The aim was to find the share of Se replaced by S at which the band gap of CsYHgSe3 (Cmcm) reached 1.969 eV, within 0.030 eV. This was determined by calculations with r2SCAN in GPAW 26.7.0. At no setting other than 0, 16.7, 50, 83.3 and 100 % was a run possible.

A first calculation at 0 % yielded 1.909 eV. The first run, at an extreme setting, had fallen short of the target. With only one direction open, 16.7 % came next. Its result was 1.982 eV. The target of 1.969 eV was thereby met within the tolerance, and the search ended after two runs. An interpolation between the runs gave about 13.7 % as the setting for exactly 1.969 eV.